Choice of strain along [1-100] under uniaxial stress for a required uniaxial stress in Re (hcp)

We need the strain along [1-100] under uniaxial stress that brings the uniaxial stress of Re (hcp) to -8.585 GPa, within 0.800 GPa. Runs are made with PBE in GPAW. The calculations cover -1.6, -0.8, +0.8 and +1.6 %. No other settings are available.

First run, at +0.8 %: 3.584 GPa. Current result: too high. From physics, more stretching needs more tensile stress. So the search moves to -0.8 %. Result: -3.815 GPa. By a straight line through the last two results, the target lies at about -1.83 %. Closest setting: -1.6 %. It gives -8.045 GPa. The target was -8.585 GPa. This result is within the tolerance, so the search stops.